## Target transverse strain of NiO2 (CdI2 type) and the corresponding strain along [1-100] under uniaxial stress

A transverse strain of -0.75 %, within 0.06 %, was sought for NiO2 (CdI2 type) by varying the strain along [1-100] under uniaxial stress. All runs were performed with PET-OMAD-S+D3(BJ) in UPET. Only the values -1.6, -0.8, +0.8 and +1.6 % can be sampled in the calculations.

A first run was made at +0.8 % and gave -0.57 %. Because a crystal that is stretched in one direction usually shrinks across it, a value that is too high indicates on which side the next setting should lie. Accordingly, +1.6 % was tried, with a result of -0.77 %. This result is within the tolerance, so the search was concluded.